Matching a set maximum zone-centre phonon frequency without LO shift within a group of crystals that contain vanadium

A maximum zone-centre phonon frequency without LO shift of 328.3 cm⁻¹, within 10.0 cm⁻¹, is sought among 13 crystals that contain vanadium. Candidates are calculated one after another with MACE-MPA-0 in MACE 0.3.16. For each candidate, the volume per atom was calculated earlier. These values appear below.

\begin{tabular}{lr}
\hline
candidate & volume per atom (Å³) \\
\hline
VMo2N3 (P-6m2) & 9.6 \\
ZrVSiN (R3m) & 13.6 \\
V2InN (P6\_3/mmc) & 12.9 \\
SrVS3 (P6\_3/mmc) & 21.0 \\
TaNb2VN4 (R-3m) & 10.5 \\
Hf2VWO8 (C2/m) & 12.3 \\
Ti2V2CN (Pm) & 11.8 \\
VWN2 (Imm2) & 9.4 \\
NbV5C3N3 (P3m1) & 9.3 \\
Nb4VSi (P4/mcc) & 16.9 \\
Ti2V3MoN6 (P3m1) & 9.3 \\
Zr3Hf2VN6 (C2) & 11.6 \\
SrV4Mn3O12 (Im-3) & 10.9 \\
\hline
\end{tabular}

For crystals that contain vanadium, earlier results link a larger volume per atom with a lower maximum zone-centre phonon frequency without LO shift in most cases. The choice of the next candidate followed this rule. First, TaNb2VN4 is tried. It gives a maximum zone-centre phonon frequency without LO shift of 513.2 cm⁻¹. This exceeds the target. Nb4VSi is chosen next, since its volume per atom of 16.9 Å³ is larger. The result is 312.6 cm⁻¹. The result is below the target. So the next candidate has a smaller volume per atom: ZrVSiN, at 13.6 Å³. It gives 328.5 cm⁻¹. This crystal is therefore the one sought.